For GaAlAs2 (P3m1), the minimum direct gap depends on the biaxial strain in the (0001) plane. Runs with PBEsol in GPAW 26.7.0 are used to find where it equals 0.89 eV, within 0.02 eV. Runs are possible at -2, -1, 0, +1 and +2 % and at no other setting.

We begin at 0 %. The result is 0.71 eV. With the value below the target, a probe at +1 % follows. It returns 0.60 eV. A linear estimate from the last two runs puts the target near -1.6 %. We run at -2 %, the closest available setting, and obtain 0.88 eV. The result falls within the tolerance around the target. The search is complete after three runs.